Calculations (PBE, VASP) are used to find at which biaxial strain in the (001) plane the density of Co2Ni2Si3Ge (Pm) equals 6.666 g/cm³, to within 0.007 g/cm³. No settings other than -1.5, -1, -0.5 and 0 % can be run.

The first run is made at 0 %. Result: 6.580 g/cm³. Result so far: too low. It is known that stretching a crystal usually lowers its density. Accordingly, -1 % was run next and gave 6.652 g/cm³.

The last step went the right way but not far enough, so -1.5 % is tried next. It gives 6.688 g/cm³. The results for the neighbouring settings -1.5 % and -1 % enclose the target of 6.666 g/cm³, but neither lies within the tolerance, so no suitable setting was found. The nearer of the two is -1 %, which gave 6.652 g/cm³. Interpolating linearly, the target is reached at about -1.19 %.